## A target minimum direct gap among crystals that contain tin

Target: a minimum direct gap of 1.8 eV, give or take 0.1 eV. Candidates: 10 crystals that contain tin. Method: PBEsol0 in VASP 6.6.1, one crystal per run. Structure relaxation was done separately, with PBEsol. The mean atomic mass is known for all candidates. Here it is:

| candidate | mean atomic mass (u) |
|---|---|
| TiGe2SnO6 (P4/mmm) | 40.8 |
| SnO2 (Pbcn) | 50.2 |
| ZrNiSn (half-Heusler) | 89.5 |
| MgSc2SnO6 (P-6m2) | 32.9 |
| Ba2TiSnO6 (P4/mmm) | 53.7 |
| Ce2SnO6 (P-3m1) | 55.0 |
| SnO2 (P3_121) | 50.2 |
| TiSnPb2O6 (P4/mmm) | 67.7 |
| Cs2GeSnBr6 (P4/mmm) | 93.7 |
| TiNiSn (half-Heusler) | 75.1 |

Earlier results for crystals that contain tin show that those with a higher mean atomic mass mostly have a smaller minimum direct gap. That guides the choice here.

SnO2 (Pbcn) first. Its minimum direct gap is 3.7 eV. Too high, so we go to a higher mean atomic mass: Cs2GeSnBr6 (93.7 u), which gives 1.2 eV. Join the last two results with a straight line and the target falls at a mean atomic mass near 83.3 u. We take ZrNiSn, with 89.5 u, and get 1.8 eV. So this is the crystal we were looking for.